### Adjusting the strain along [0001] under uniaxial stress to set the Fermi velocity of TaVSiC (R3m)

Let us ask at what strain along [0001] under uniaxial stress the Fermi velocity of TaVSiC (R3m) equals 3.792 ×10⁵ m/s, allowing a tolerance of 0.020 ×10⁵ m/s. The answer comes from calculations with LAK, made in VASP. The structures used here are not relaxed with the present method but had been relaxed earlier with PBE. Only a discrete set of settings can be examined here, namely -2, -1, 0, +1 and +2 %.

The first run, at 0 %, gives 3.602 ×10⁵ m/s. That lies below the target, but from one point we cannot yet tell the direction. A second run at +1 % gives 3.534 ×10⁵ m/s. The last two runs, joined by a straight line, point to roughly -2.8 %. At -2 %, the nearest available setting, the result is 3.779 ×10⁵ m/s. This lies within the tolerance of the target, so the search ends after three runs.

Taken together, the runs just described form the sequence shown in the table below.

```
strain (%)  mean Fermi velocity (×10⁵ m/s)
0                                    3.602
1                                    3.534
-2                                   3.779
```